The task is to find one of 14 crystals with the rock-salt structure whose static permittivity is 6.70, within 0.50. The static permittivity is obtained from calculations with PBEsol in the unnamed code, made for a single candidate at a time.

The table below gives the minimum direct gap of every candidate, taken from earlier calculations.

| candidate | minimum direct gap (eV) |
|---|---|
| NaH | 4.5 |
| MgSe | 2.5 |
| RbF | 5.7 |
| LiF | 9.1 |
| MgO | 4.6 |
| TlBr | 1.8 |
| KH | 3.3 |
| BaO | 1.8 |
| NaF | 6.2 |
| CaO | 3.9 |
| SrS | 2.8 |
| AgCl | 3.1 |
| LiCl | 6.3 |
| TlI | 1.8 |

Earlier results for crystals with the rock-salt structure show that those with a larger minimum direct gap mostly have a lower static permittivity. This guides the choice among the candidates.

A first calculation, for TlI, gives 17.77.

Being too high, this points towards a larger minimum direct gap. The candidate SrS, with a minimum direct gap of 2.8 eV, gives 11.50.

Taking the last two results as lying on a straight line, one expects the target near a minimum direct gap of 3.6 eV. We therefore calculate CaO, whose minimum direct gap of 3.9 eV is the closest left, and obtain 15.71.

With CaO the result moves away from the target rather than towards it. The minimum direct gap is thus not all that matters, though it still guides the further search. Since the result exceeds the target, we turn to a larger minimum direct gap and take MgO, with 4.6 eV, which gives 10.34.

To bring the result down, a crystal with a larger minimum direct gap is chosen, namely RbF at 5.7 eV, and it yields 7.00.

This meets the target 6.70 within the tolerance, and the search among the crystals concludes after five runs.